At which pressure does the lattice parameter a of CdAg (CsCl type) come to 3.291 Å, within 0.003 Å? This is determined by calculations with WC in GPAW. Runs can only be made at the following settings: 0, 1.5, 3 and 6 GPa.

Run 1 at 0 GPa: 3.308 Å. Status: the value is too high. It is known that pressure usually shortens the lattice parameters. Setting 3 GPa lies on the side this indicates, and its result is 3.277 Å. By a linear estimate the target lies at about 1.6 GPa. The nearest setting, 1.5 GPa, is run next and gives 3.292 Å. 1.5 GPa gives 3.292 Å, which is within tolerance. The search is complete after three runs.